### Which biaxial strain in the (11-20) plane gives ScFeBi2O6 (R3) the wanted density

The aim is to find the biaxial strain in the (11-20) plane at which ScFeBi2O6 (R3) has a density of 7.80 g/cm³, to within 0.01 g/cm³. Calculations use PBEsol in VASP. Calculations can be done at 0, +1, +2 and +3 % only, which sets the resolution of the answer.

Starting from +3 %, the calculation returns 7.62 g/cm³. Setting +1 % is tried next and gives 7.80 g/cm³. The choice follows from the last result being too low, since stretching a crystal usually lowers its density. That meets the target of 7.80 g/cm³ within the tolerance. The search ends after two runs.